Calculations with WC in GPAW 26.7.0 were made for one candidate after another, to find among 8 crystals that contain cadmium one with a minimum direct gap of 0.930 eV within 0.100 eV. The crystal structures had been relaxed beforehand with PBEsol. The candidates and their known values of mean atomic mass were as follows.

| candidate | structure | mean atomic mass (u) |
|---|---|---|
| Sc4ZnCdO8 | F-43m | 34.7 |
| MgCdHgTe3 | P3m1 | 120.0 |
| Mg2ZnCdTe4 | P-42m | 92.1 |
| MgCdHgS3 | P3m1 | 72.2 |
| Cd3Se3O10 | P2_1 | 45.9 |
| MgScGa3CdO8 | R3m | 37.1 |
| ZnCdHgS3 | P3m1 | 79.1 |
| MgCdHgSe3 | P3m1 | 95.7 |

The choice of candidates followed earlier results for crystals that contain cadmium, in which a higher mean atomic mass mostly came with a smaller minimum direct gap.

Calculation began with Cd3Se3O10, whose minimum direct gap came out at 3.177 eV.

This was too high, so a crystal with a higher mean atomic mass came next: MgCdHgSe3, with 95.7 u. It gave 0.236 eV.

A linear estimate through the last two results suggested a mean atomic mass near 83.9 u. The nearest remaining candidate, ZnCdHgS3 at 79.1 u, yielded 0.452 eV.

This was too low, so a crystal with a lower mean atomic mass came next: MgCdHgS3, with 72.2 u. It gave 0.716 eV.

The search ended without a match. From the results so far and the rule that guided the search, the wanted crystal was expected to have a mean atomic mass between 45.9 u and 72.2 u, but none of the untried candidates fell in that range. The closest result was that of MgCdHgS3, at 0.716 eV.